Among 11 crystals of space group P4/mmm, the aim is to find one with a shear modulus of 117.74 GPa, within 5.00 GPa, by calculating the shear modulus with PBE in CP2K 2026.2 for one candidate after another. For each candidate, earlier calculations give the volume per atom shown in the table.

<table>
<tr><th>candidate</th><th>volume per atom (Å³)</th></tr>
<tr><td>Ti2InS4I</td><td>27.22</td></tr>
<tr><td>Ta2SiC</td><td>14.04</td></tr>
<tr><td>PdW</td><td>15.39</td></tr>
<tr><td>ScBN2</td><td>9.38</td></tr>
<tr><td>CoNiSi4</td><td>13.00</td></tr>
<tr><td>HfNbN2</td><td>11.25</td></tr>
<tr><td>CsPbICl2</td><td>43.21</td></tr>
<tr><td>In2ICl</td><td>39.73</td></tr>
<tr><td>Al2CuRu</td><td>13.49</td></tr>
<tr><td>Al2NiRu</td><td>12.94</td></tr>
<tr><td>ZrTiPb2O6</td><td>13.64</td></tr>
</table>

For crystals of space group P4/mmm, earlier results indicate that the shear modulus is mostly lower where the volume per atom is larger. The search uses this as a guide.

1. The search starts with HfNbN2, which gives 143.50 GPa.
2. Too high a result calls for a larger volume per atom, and PdW, with 15.39 Å³, gives 109.43 GPa.
3. A straight line through the last two results puts the target at a volume per atom of about 14.38 Å³. Of those left, Ta2SiC comes nearest (14.04 Å³), and it gives 120.60 GPa.

The crystal thus meets the target within the tolerance, and the search ended.